To find the strain along [010] under uniaxial stress at which Al2InAuP4 (Pmm2) has a volume per atom of 22.549 Å³ (within 0.010 Å³), I ran a series of GFN1-xTB calculations with tblite. Only -2.4, -1.6, -0.8 and 0 % are available as settings for the runs.

The first run, at 0 %, gives 22.571 Å³. Because stretching a crystal usually gives it more volume, a result that is too high points toward -0.8 %. Running that setting gives 22.521 Å³. No available setting hits the target. The neighbouring settings -0.8 % and 0 % bracket 22.549 Å³, yet both miss it by more than the tolerance, with 0 % coming closest at 22.571 Å³. Interpolating linearly between them puts the target at roughly -0.35 %.